## Finding the right biaxial strain in the (001) plane for a chosen band gap in Al2SbAs (P-4m2)

We want the biaxial strain in the (001) plane at which Al2SbAs (P-4m2) has a band gap of 1.211 eV, to within 0.006 eV, and we find it with G0W0@PBE calculations in VASP 6.6.1. The atomic positions and cell shapes come from an earlier relaxation with PBEsol. Only -0.75, 0, +0.75 and +1.5 % are available as settings for the runs.

At 0 %, the first calculation comes out at 1.325 eV. That lies above the target. To see which way to go, a second run is made at +1.5 %, and it gives 1.212 eV. This meets the target of 1.211 eV within the tolerance, so no further runs are needed. In all, the search took two runs.